# Search for the pressure at which BeSe (NiAs type) reaches a given volume per atom

Goal: a volume per atom of 13.464 Å³ for BeSe (NiAs type), within 0.050 Å³, by varying the pressure. All runs use PBEsol in GPAW 26.7.0. Runs are possible only at 0, 2, 4, 6 and 8 GPa.

Run 1 at 0 GPa: 14.510 Å³. The current value is too high. Since pressure lowers the volume per atom, the next run uses 4 GPa, which gives 13.958 Å³. From a straight line through the last two results, the target lies near 7.6 GPa. At 8 GPa, the closest available setting, the result is 13.496 Å³. This meets the target 13.464 Å³ within the tolerance. The search ends here, after three runs.

The following table gives every run in order of execution.

| pressure (GPa) | volume per atom (Å³) |
|---|---|
| 0 | 14.510 |
| 4 | 13.958 |
| 8 | 13.496 |